The task is to find which of 12 point defects in crystals that contain iron has a defect formation energy of 0.8 eV, to within 0.1 eV. The defect formation energy is calculated for one candidate at a time with SevenNet-l3i5 in SevenNet. Previous calculations provide the maximum shift of a host atom for each candidate, as follows.

| candidate | crystal structure | defect | max. shift of a host atom (Å) |
|---|---|---|---|
| FeNiSi4 | R-3m | Si-on-Ni antisite, cell of 24 atoms | 0.113 |
| AlFe3 | Cu3Au type | Fe-on-Al antisite, cell of 32 atoms | 0.016 |
| ThFe2SiC | Cmcm | Si vacancy, cell of 29 atoms | 0.166 |
| SrFe2As2 | I4/mmm | As vacancy, cell of 24 atoms | 0.234 |
| FePd3 | Cu3Au type | Pd-on-Fe antisite, cell of 32 atoms | 0.050 |
| TaFeSb | half-Heusler | Sb-on-Fe antisite, cell of 24 atoms | 0.297 |
| Fe3Co2 | I4/mmm | Fe vacancy (next to 4 Co and 4 Fe), cell of 24 atoms | 0.082 |
| FeCoSi4 | R-3m | Fe-on-Co antisite, cell of 24 atoms | 0.012 |
| Cr2FeS4 | spinel | Fe-on-Cr antisite, cell of 28 atoms | 0.066 |
| FeNiPd2 | P2/m | Ni-on-Pd antisite (next to 2 Fe, 4 Ni and 6 Pd), cell of 32 atoms | 0.093 |
| ThFe2Si2 | I4/mmm | Fe interstitial, cell of 26 atoms | 0.351 |
| NaFe4Sb12 | Im-3 | Fe vacancy, cell of 33 atoms | 0.180 |

Earlier results for point defects in crystals that contain iron show that those with a larger maximum shift of a host atom mostly have a higher defect formation energy. This guides the choice of candidates.

The first calculation, for the Fe vacancy in Fe3Co2, yields 2.3 eV. Since the value is too high, the search moves to a smaller maximum shift of a host atom and takes the Fe-on-Co antisite in FeCoSi4 (0.012 Å), which yields 0.3 eV. The straight line through the two latest results meets the target at a maximum shift of a host atom of about 0.030 Å. Among the remaining crystals the Fe-on-Al antisite in AlFe3, with 0.016 Å, is closest, and its result is 0.1 eV. Contrary to the rule of thumb, the Fe-on-Al antisite in AlFe3 took the value further from the target, which shows that more than the maximum shift of a host atom is involved. Next comes the Fe-on-Cr antisite in Cr2FeS4, chosen for its larger maximum shift of a host atom of 0.066 Å because the last result was too low, and it yields 0.7 eV. The result lies within tolerance of the target of 0.8 eV, so the search closes with this crystal.